Question: at which pressure does the maximum zone-centre phonon frequency without LO shift of KBr (rock salt) reach 151.3 cm⁻¹, within 3.0 cm⁻¹? Calculations with PBEsol in VASP answer it. Runs are possible only at 0, 1.5, 3 and 6 GPa.

The first try uses 6 GPa and yields 178.7 cm⁻¹. The first run sits at an end of the available range, and its value is too high. This leaves settings on one side only. The next run uses 3 GPa and gives 151.9 cm⁻¹. This lies within the tolerance, so the search ends after two runs.